Biaxial strain in the (111) plane as a control on the density of CaO (rock salt)

This section traces a search for the biaxial strain in the (111) plane at which the density of CaO (rock salt) equals 3.36 g/cm³, within 0.01 g/cm³, based on SevenNet-l3i5 calculations performed in SevenNet. Calculations are available only at the following settings: -1.6, -0.8, 0, +0.8 and +1.6 %.

At 0 %, the initial run returns 3.28 g/cm³.

The current value is too low, and the physics offers a clear guide here: stretching a crystal usually lowers its density. Following this, the search turns to -1.6 %, where the value is 3.36 g/cm³. This meets the target of 3.36 g/cm³ within the tolerance, which concludes the search after two runs.